The target is a distance to the site's neighbours of 2.9108 Å for HfTeSe (sheet), with a tolerance of 0.0100 Å. The share of Te replaced by Cl is varied, and each setting is calculated with PET-OMat-S in UPET 0.3.1. Only the values 0, 8.33, 14.29 and 25 % can be sampled in the calculations.

The first run, at 8.33 %, gives 2.7117 Å. The result is below the target. A single run cannot show the direction, so the next run is at 25 %. It gives 2.6737 Å. The direction was wrong. A run on the other side, at 0 %, gives 2.9063 Å. The value is within the tolerance. No further runs are needed. The search took three runs.

All runs described above are listed below in the order they were made.

<table>
<tr><th>share replaced (%)</th><th>mean distance to neighbours (Å)</th></tr>
<tr><td>8.33</td><td>2.7117</td></tr>
<tr><td>25</td><td>2.6737</td></tr>
<tr><td>0</td><td>2.9063</td></tr>
</table>